For ZnTe (zinc blende), the biaxial strain in the (001) plane giving a density of 5.78 g/cm³, to within 0.01 g/cm³, was sought through a series of calculations with bond-order in LAMMPS. Calculations could be carried out only at 0, +0.75, +1.5 and +2.25 %.

Starting at 0 %, the calculation returned 5.85 g/cm³.

It was known that stretching a crystal usually lowers its density. As the value was too high, +1.5 % was chosen next, and it gave 5.79 g/cm³. This met the tolerance, and the search stopped after two runs.